Which of these 13 crystals that contain nickel has a density of 5.902 g/cm³, within 0.200 g/cm³? We calculate the density with optB88-vdW in CP2K, one candidate at a time.

Here are the candidates together with their known mean atomic mass.

| candidate | structure | mean atomic mass (u) |
|---|---|---|
| Co2NiSi6 | P-3m1 | 38 |
| HfNiSn | half-Heusler | 119 |
| NiCuRu | Imm2 | 74 |
| Ni3Sn | I4/mmm | 74 |
| ZnNi | CsCl type | 62 |
| Ni4SiGe3 | Pm | 60 |
| LuNi2Si2 | I4/mmm | 70 |
| V2NiS4 | C2/m | 41 |
| NiPtRu2 | P3m1 | 114 |
| ZnNi | P4/mmm | 62 |
| AlNi | CsCl type | 43 |
| Zn2NiPd | Pmmm | 74 |
| NiCu5 | C2/m | 63 |

Earlier results for crystals that contain nickel suggest a trend: a higher mean atomic mass usually comes with a higher density. The choice of candidates follows this trend. Our first calculation is for ZnNi (CsCl type), with a result of 8.495 g/cm³. Since we are above the target, we move to a lower mean atomic mass. The candidate is V2NiS4 (41 u), and it gives 4.599 g/cm³. A linear estimate from the last two results points to a mean atomic mass near 48 u. The closest remaining candidate is AlNi (43 u), which gives 5.906 g/cm³. This crystal meets the target of 5.902 g/cm³ within the tolerance, so it is the one we were looking for. The search took three runs.